### Tuning the lattice parameter a of BiBr3 (single layer) by share of Br replaced by Cl

The question addressed is which share of Br replaced by Cl gives BiBr3 (single layer) a lattice parameter a of 7.085 Å to within 0.010 Å. The answer comes from a series of PBEsol calculations in GPAW 26.7.0. Runs are possible only at the following settings: 0, 16.7, 50, 83.3 and 100 %.

At 83.3 %, the starting point, the result is 7.038 Å. As the result is too low and the direction of change is not yet known, the workflow tries 50 % next and obtains 7.082 Å. With this, the target of 7.085 Å is met within the tolerance, and no further runs are needed.